**Using the thickness of a film with (110) faces to bring the mean nearest-neighbour distance of AgPS3 (C2/m) to a chosen value**

The question was at which thickness of a film with (110) faces the mean nearest-neighbour distance of AgPS3 (C2/m) would reach 2.148 Å, within 0.001 Å, and we answered it with PBE calculations in VASP. Only the settings 5.7, 11.3, 17 and 22.6 Å are admissible for the calculations.

We opened with a run at 11.3 Å. It returned 2.138 Å. The value so far was too low. One point could not tell us the direction, so a second run at 22.6 Å was needed, and it gave 2.148 Å. So 22.6 Å did it, with 2.148 Å.